Goal: find the biaxial strain in the (100) plane at which the band gap of Ba2TiSnO6 (P4/mmm) equals 1.815 eV to within 0.001 eV. Method: PBE calculations in VASP. For this question, the set of allowed settings is fixed: -2.4, -1.6, -0.8 and 0 %.

The first setting tried is −0.8 %, which gives 1.787 eV.
Too low. A single run does not say which way to change the setting, so the next run is at 0 %. It gives 1.655 eV.
That step was in the wrong direction. A run at −2.4 %, on the other side, gives 1.815 eV.
This is within the tolerance, so the search ends.